The question here is at which thickness of a film with (110) faces the band gap of ZnO (P4_2/mnm) comes to 1.552 eV, to within 0.030 eV. Calculations with PBEsol in the unnamed code are used to find it. We are restricted here to a fixed set of settings, namely 5.9, 9.8, 13.7 and 17.6 Å.

We begin at 17.6 Å, which gives 0.883 eV.

Since the first run sat at an extreme setting and gave too low a value, only one direction is left to search. The next run used 13.7 Å. It gave 0.989 eV.

The last step went the right way but not far enough, so we go further, to 9.8 Å. This gives 1.115 eV.

The direction was right, but the target is not yet reached. Going on to 5.9 Å, we obtain 1.551 eV.

The value at 5.9 Å, 1.551 eV, lies within the tolerance, and we stop here after four runs.

The table below lists all the runs described above, in the order in which they were carried out.

| thickness (Å) | band gap (eV) |
|---|---|
| 17.6 | 0.883 |
| 13.7 | 0.989 |
| 9.8 | 1.115 |
| 5.9 | 1.551 |